Which biaxial strain in the (0001) plane brings the volume per atom of Si7Ge3 (R3m) to 20.69 Å³, give or take 0.06 Å³? Runs with PBEsol in VASP 6.6.1 settle it. The available runs cover -1, 0, +1 and +2 % and nothing in between.

Starting from +2 %, the calculation gives 21.47 Å³. It is known that stretching a crystal usually gives it more volume. With the current value too high, the search moves to 0 % and obtains 20.80 Å³.

The last step was in the right direction but too small. Pushing on to -1 % gives 20.48 Å³. Between -1 % and 0 %, neighbours among the available settings, the results bracket the target of 20.69 Å³ without either landing inside the tolerance. 0 % comes closest, at 20.80 Å³. Linear interpolation places the target at about -0.3 %.